Here 11 crystals of two elements are checked one at a time for a density of 5.40 g/cm³, to within 0.07 g/cm³, using rev-vdW-DF2 in VASP.

The mean atomic mass of every candidate is already known and listed below.

| candidate | structure | mean atomic mass (u) |
|---|---|---|
| AsN | Cmc2_1 | 44.46 |
| FeSe | rock salt | 67.41 |
| SeS2 | C2 | 47.70 |
| PbC11 | P-6m2 | 28.28 |
| CrBr2 | P-1 | 70.60 |
| LiGa3 | Cu3Au type | 54.03 |
| BaGa2 | P6/mmm | 92.26 |
| ZnTe | zinc blende | 96.49 |
| SiGe | Pmm2 | 50.36 |
| GeSe | P6_3mc | 75.80 |
| BaTe | rock salt | 132.47 |

We can use a trend seen before in crystals of two elements: a higher mean atomic mass mostly comes with a higher density. It points to the next candidate.

Candidate one is FeSe, which gives 6.84 g/cm³. The last result sits above the target. Next comes PbC11, with its lower mean atomic mass of 28.28 u, and it gives 4.05 g/cm³. By a linear estimate, the target needs a mean atomic mass of about 47.21 u. Among the remaining crystals, SeS2 is closest at 47.70 u. Its result is 3.30 g/cm³. The result for SeS2 moved away from the target, against the rule of thumb. So the mean atomic mass is not all that counts. Since the result is too low, we turn to LiGa3, which has a higher mean atomic mass (54.03 u). It gives 5.40 g/cm³. That matches 5.40 g/cm³ within the tolerance, so this is our crystal.